For Al (fcc), the strain along [001] under uniaxial stress is varied until the basal-plane product of resistivity and mean free path comes to 5.202 ×10⁻¹⁶ Ω m², within 0.010 ×10⁻¹⁶ Ω m². The calculations use r2SCAN in the unnamed code. Runs are possible at -2, -1, +1 and +2 % only.

Starting at +1 % gives 5.429 ×10⁻¹⁶ Ω m². This is above the target. One run does not show which way to go, so a second run is made at -2 %. It gives 5.207 ×10⁻¹⁶ Ω m². This is within the tolerance, and the search ends after two runs.